We determine the biaxial strain in the (0001) plane at which Li2Ni3SbO8 (R-3m) attains a volume per atom of 10.898 Å³ to within 0.030 Å³, using MACE-MPA-0 in MACE 0.3.16. Runs can be carried out only at 0, +1.5, +3 and +4.5 %, with no intermediate settings.

We start at 0 % and obtain 10.444 Å³.
The value obtained so far is too low. It is known that stretching a crystal usually gives it more volume, so the search moves to +3 % and obtains 10.904 Å³.
The result is close enough to the target of 10.898 Å³, so no further runs are needed.